**Search for the strain along [110] under uniaxial stress that gives MoSiGe (I4mm) a target volume per atom**

At which strain along [110] under uniaxial stress does MoSiGe (I4mm) have a volume per atom of 14.956 Å³? A deviation of up to 0.020 Å³ is accepted. The search uses PBE calculations run in Quantum ESPRESSO. The set of accessible settings is limited to 0, +1.5, +3 and +4.5 %.

Run 1: +1.5 %. Result: 14.636 Å³. The current value is too low. It is known that stretching a crystal usually gives it more volume. The next setting is chosen on that basis. The run uses +4.5 %. It gives 14.964 Å³. This lies within the tolerance. The search ends after two runs.